The task is to find the biaxial strain in the (010) plane that gives SnPbO3 (Amm2) a density of 8.735 g/cm³. The result may differ from the target by 0.010 g/cm³. Each run uses PBEsol in VASP. Calculations are available only at 0, +0.75, +1.5 and +2.25 %.

A first calculation at 0 % yields 8.996 g/cm³. The last value was too high. It is known that stretching a crystal usually lowers its density. We therefore try +1.5 %. With this setting the result is 8.823 g/cm³.

The last two runs define a straight line. That line meets the target at about +2.26 %. The next run is at the nearest available setting, +2.25 %, and gives 8.739 g/cm³. The result falls inside the tolerance. The search is complete.